Here the aim is to adjust the strain along [0001] under uniaxial stress until the transverse strain of HfSe2 (CdI2 type) comes within 0.010 % of 0.150 %. Each run is a calculation with rev-vdW-DF2 in Quantum ESPRESSO. In the present case, a calculation can be run at -2, -1, +1 and +2 % only.

At -1 %, the calculated value is 0.069 %. Our result is too low, and we use what is known to decide the next step. As a crystal that is stretched in one direction usually shrinks across it, the appropriate setting is -2 %. With it we obtain 0.147 %. Since this value is close enough to the target of 0.150 %, the search is complete. It took two runs.